**Setting the density of ZnBeTeSe (P3m1) through the choice of biaxial strain in the (0001) plane**

At which biaxial strain in the (0001) plane does the density of ZnBeTeSe (P3m1) come to 4.99 g/cm³, within 0.02 g/cm³? This is determined with PBEsol in GPAW. Computations were restricted to -3, -1.5, 0, +1.5 and +3 %.

The first run, at +1.5 %, gives 5.11 g/cm³. The value so far is too high. Since stretching a crystal usually lowers its density, the next setting is +3 %, which gives 5.00 g/cm³. This is within tolerance of the target, and the search ends.